Locating the biaxial strain in the (001) plane that yields a desired mean nearest-neighbour distance for Al6PtIr2 (Pmmm)

For Al6PtIr2 (Pmmm), we vary the biaxial strain in the (001) plane until the mean nearest-neighbour distance matches 2.5369 Å to within 0.0010 Å, calculated with PET-OMAD-S in UPET. Runs can be carried out only at -1, -0.5, 0, +0.5 and +1 %, with no intermediate settings.

Starting from 0 %, the calculation gives 2.5425 Å. The value obtained so far is too high. It is known that stretching a crystal usually moves its atoms apart, so the search moves to -0.5 % and obtains 2.5366 Å. The result is close enough to the target of 2.5369 Å, so no further runs are needed.